The aim is an in-plane stress of 1.708 GPa (tolerance 0.400 GPa) for LuYO3 (P3m1), to be reached by varying the biaxial strain in the (11-20) plane. Calculations use PET-MAD-S 1.6 in UPET. The accessible settings are restricted to -2, -1, +1 and +2 %.

At +2 %, the initial calculation yields 3.871 GPa. +1 % is chosen next because the value is too high and more stretching needs more tensile stress. This run gives 1.987 GPa. This lies within the tolerance, and the search ends after two runs.